The task is to pick, from 10 crystals that contain lead, the one whose minimum direct gap is 2.963 eV within 0.060 eV. We work through the candidates one by one, using PBE+D3 in CP2K. The structures used here were relaxed beforehand with PBEsol, another method. For every candidate, the mean atomic mass is already known. The table lists it.

\begin{tabular}{lrr}
\hline
candidate & structure & mean atomic mass (u) \\
\hline
CsKPb2Br6 & P4/mmm & 106.58 \\
CsLiPb2Br6 & P4/mmm & 103.37 \\
CsRbSn2Pb2O7 & P3 & 75.55 \\
Cs2Pb2Br3Cl3 & P-4m2 & 102.63 \\
CsAgPb2Br6 & P4/mmm & 113.46 \\
SnPbOF2 & Pmmn & 75.98 \\
Ga2HgPb2O6 & R-3m & 77.31 \\
CsPbBr3 & Pnma & 115.96 \\
Li8PbO6 & R-3 & 23.91 \\
CsNaPb2Br6 & P4/mmm & 104.97 \\
\hline
\end{tabular}

Earlier results tell us something helpful about crystals that contain lead: those with a higher mean atomic mass mostly have a smaller minimum direct gap. We let this guide the search.

We start with CsKPb2Br6. The calculation gives 1.389 eV. Since the value falls short, we look for a lower mean atomic mass. CsRbSn2Pb2O7 has 75.55 u, and its result is 2.949 eV. This is within the tolerance of the target, so this crystal is the one we were looking for.